The aim is to find, among 12 crystals of three elements, one whose minimum direct gap comes to 2.257 eV, within 0.200 eV. I ran PBE+D3(BJ) in GPAW 26.7.0 for one candidate at a time. The geometries were relaxed with PBEsol in a separate step before I ran these calculations. Each candidate is listed below with its mean atomic mass, known in advance.

| candidate | structure | mean atomic mass (u) |
|---|---|---|
| Ca2NCl | P-3m1 | 32.40 |
| MgAl2O4 | R3m | 20.32 |
| AlGa2Sb3 | I-4m2 | 88.62 |
| AlGa2Sb3 | Imm2 | 88.62 |
| LiBO2 | P2_1/c | 12.44 |
| AlPO4 | P2_1 | 20.33 |
| MgSnO2 | P2_1/m | 43.75 |
| MgGeO3 | R-3c | 28.99 |
| Si3GeO8 | Fmm2 | 23.74 |
| SiGeO4 | P2_1 | 27.45 |
| LiAlS2 | Pmmm | 24.51 |
| Ga2AsP | C2/m | 61.34 |

The choice of candidates follows earlier results for crystals of three elements: there, those whose mean atomic mass is higher mostly have a minimum direct gap that is smaller. For the first candidate, MgGeO3, I obtained 2.640 eV. To bring the value down, I turned to a crystal with a higher mean atomic mass. That was MgSnO2, at 43.75 u, which gave 2.337 eV. With this result within the tolerance, the search is over after two runs, and this is the crystal I was after.